Biaxial strain in the (0001) plane as a control on the density of states near the Fermi level of Co7Ir (P-6m2)

This search targets a density of states near the Fermi level of 0.986 states/eV per atom, within 0.005 states/eV per atom, for Co7Ir (P-6m2). The variable is the biaxial strain in the (0001) plane, and PBEsol calculations in VASP supply each value. Runs are available at -1.5, 0, +1.5 and +3 % and at no other settings.

The search starts at +3 %, where the result is 1.088 states/eV per atom.

With the first run at the edge of the range and its value too high, every remaining candidate lies on one side. The search turns to 0 % and obtains 1.005 states/eV per atom.

The last step helps but does not reach the target. Moving on to −1.5 % yields 0.989 states/eV per atom.

With this result inside the tolerance, the search concludes.

The table below lists every run described above, in the order in which it was made.

```
strain (%)  DOS within 0.2 eV of the Fermi level (states/eV per atom)
3                                                               1.088
0                                                               1.005
−1.5                                                            0.989
```